**The volume per atom of TaVN2 (Amm2) as a function of biaxial strain in the (001) plane**

At what biaxial strain in the (001) plane does the volume per atom of TaVN2 (Amm2) reach 9.787 Å³ within 0.020 Å³? Runs with PBE in VASP settle this. Calculations are available only at -0.8, 0, +0.8 and +1.6 %, so the answer must be chosen from these settings.

In the first run, at 0 %, the value obtained is 9.893 Å³.

The value so far is too high. Since stretching a crystal usually gives it more volume, the next run uses −0.8 %, which gives 9.780 Å³.

This meets the target of 9.787 Å³ within the tolerance, and no further runs are needed.

By interpolation, a value of precisely 9.787 Å³ is expected near −0.750 %.